We search for the biaxial strain in the (001) plane that brings the mean nearest-neighbour distance of Li2GePbS4 (I-4) to 2.3603 Å ± 0.0005 Å. All runs use PBEsol in GPAW 26.7.0. The choice of setting is limited to -3, -2, -1 and 0 %.

The first run, at 0 %, gives 2.3705 Å. The last result is too high, and stretching a crystal usually moves its atoms apart. The next setting is -2 %. It yields 2.3637 Å.

From a straight line through the last two points, the target lies at about -3.0 %. The run at -3 % gives 2.3602 Å. That is close enough to 2.3603 Å. No further runs are needed.